Task: find which of 12 crystals that contain silicon had an entropy at 298 K of 31.04 J/(K·mol of atoms), within 0.80 J/(K·mol of atoms). The entropy at 298 K was calculated with PET-OMAD-S in UPET, one candidate at a time.

Known beforehand, the mean atomic mass of each candidate is listed below.

```
candidate     structure  mean atomic mass (u)
TiSi2              Fddd                  34.7
TaSi2C3           I-4m2                  45.5
TiRu4Si3          Im-3m                  67.1
Co3PtSi4             R3                  60.5
NbSiC2            P-4m2                  36.3
CaSi2            P4_332                  32.1
SiGe2Sn           P-4m2                  73.0
TaSiBi           P4/nmm                 139.3
SiGe3O8            Immm                  31.2
MoSi3C4            P3m1                  28.5
SnSiO4         I4_1/amd                  35.1
RuMoSi     half-Heusler                  75.0
```

Among crystals that contain silicon, a higher mean atomic mass had mostly gone with a higher entropy at 298 K in earlier results. The search was steered by this.

A first calculation on NbSiC2 gave an entropy at 298 K of 15.70 J/(K·mol of atoms).

The last result was below the target. Next was RuMoSi, chosen for its higher mean atomic mass of 75.0 u, and it gave 25.16 J/(K·mol of atoms).

Below target, so the search went to TaSiBi, whose mean atomic mass of 139.3 u is higher. Result: 33.11 J/(K·mol of atoms).

The search ended without a match. The results so far and the rule guiding the search indicated that the wanted crystal should have a mean atomic mass between 75.0 u and 139.3 u, but none of the untried candidates fell in that range. The closest result was that of TaSiBi, at 33.11 J/(K·mol of atoms).